We search for the share of Cs replaced by K that brings the volume per atom of CsRbBr2 (P4/mmm) to 35.0 Å³ within 0.2 Å³, using PBE in the unnamed plane-wave code. The available runs cover 0, 33.3, 66.7 and 100 % and no settings in between.

We start at 0 % and obtain 39.6 Å³. The search opens at the extreme end of the range, and the result there is too high. That leaves settings on one side only. We run 66.7 % next and obtain 36.7 Å³.

We need to go further in the same direction and run 100 %, which returns 34.9 Å³. That meets the target of 35.0 Å³ within the tolerance, and the search stops. Exactly 35.0 Å³ falls at approximately 98.1 % when we interpolate between runs.